TaAl5CuMo (P4/mmm): finding the biaxial strain in the (001) plane that gives the wanted density of states near the Fermi level

Here we look for a biaxial strain in the (001) plane that brings the density of states near the Fermi level of TaAl5CuMo (P4/mmm) to 0.34 states/eV per atom. The tolerance is 0.01 states/eV per atom. The runs use r2SCAN in VASP. Only a fixed set of settings can be run: -3, -2, -1 and 0 %.

Our first setting is 0 %. It gives 0.39 states/eV per atom.

Since the first setting was at the end of the list and gave a value that is too high, the remaining settings all lie on one side. We take −1 %. The result is 0.34 states/eV per atom. Good, that is within the tolerance. No more runs are needed.